The question is which of 9 films with (010) faces that contain oxygen has a surface energy of 1.389 J/m², within 0.070 J/m². The surface energy is calculated for one candidate at a time with PET-OMAD-S+D3(BJ) in UPET.

For each candidate, the mean nearest-neighbour distance is known from previous calculations and is shown below.

```
candidate	crystal structure	film	mean nearest-neighbour distance (Å)
SnSiO4(010)	Cmmm	6.4 Å	1.84
La2MgTiO6(010)	P2_1/c	8.4 Å	2.01
HfTiO4(010)	P2_12_12	5.1 Å	1.85
HfO2(010)	P2_1/c	7.8 Å	2.00
HfSnO4(010)	P2_1/m	6.9 Å	1.99
TaVO5(010)	P2_1/m	9.3 Å	1.79
ZrO2(010)	P2_1/c	10.5 Å	2.03
YNbO4(010)	C2/c	16.6 Å	1.93
Mg3ZnO4(010)	C2/m	7.5 Å	2.03
```

Earlier results for films with (010) faces that contain oxygen show that those with a larger mean nearest-neighbour distance mostly have a higher surface energy, which helps guide the choice of the next candidate. ZrO2(010) was calculated first and gives a surface energy of 3.027 J/m². Being too high, this calls for a candidate with a mean nearest-neighbour distance that is smaller. SnSiO4(010), at 1.84 Å, gives 1.440 J/m². That matches the target of 1.389 J/m², and the search ends after two runs.